**Selecting from crystals of space group P4_2/mnm by bulk modulus**

Among 9 crystals of space group P4_2/mnm, we look for one with a bulk modulus of 28 GPa, within 6 GPa. The bulk modulus is calculated with PBE using VASP, for one candidate after another. The table below lists the formation energy of each candidate, taken from earlier calculations.

| candidate | formation energy (eV/atom) |
|---|---|
| TiO2 | -3.0396 |
| HfO2 | -3.5459 |
| Rb3PtO2 | -0.9270 |
| Li3AgO3 | -1.3588 |
| ZrO2 | -3.4150 |
| SnO2 | -1.6428 |
| SiO2 | -2.6166 |
| GeO2 | -1.6127 |
| ZnO | -1.4142 |

Since earlier results for crystals of space group P4_2/mnm show that a higher formation energy mostly goes with a lower bulk modulus, we can use the formation energy to guide the choice.

For the first candidate, ZnO, the bulk modulus is 120 GPa. This is above the target. A higher formation energy should help. Rb3PtO2 has a formation energy of -0.9270 eV/atom, and its result is 27 GPa. Since the result lies within the tolerance of the target, this is the crystal we were searching for.